At what uniaxial strain along z does CdTe (zinc blende) reach a pressure of -0.7 GPa, within 0.1 GPa? I addressed this with a series of LDA calculations in the unnamed code. Calculations can be carried out only at the following settings: -3, -2.5, +1.5 and +2.5 %.

My first run used +2.5 % and gave a value of -1.1 GPa.

It is known that stretching a crystal lowers the pressure in it. As my value so far was too low, I moved to +1.5 %, where the calculation gave -0.7 GPa. With this value inside the tolerance, I stopped the search after two runs in total.